At which pressure does the change in volume per atom of CuBiSeO (P4/nmm) come to -2.78 %, within 0.30 %? To answer this, r2SCAN calculations are run in VASP 6.6.1 at several settings. The set of settings for which runs can be carried out is fixed to 2.5, 5, 7.5 and 10 GPa.

Starting at 7.5 GPa, the calculation returns -7.10 %. The value so far is too low, but one run gives no direction. A second run at 10 GPa gives -8.93 %. The last two results define a straight line that reaches the target at about 1.6 GPa. Since the closest setting available is 2.5 GPa, the next run uses it and gives -2.73 %. The target of -2.78 % is reached at 2.5 GPa, where the result is -2.73 %.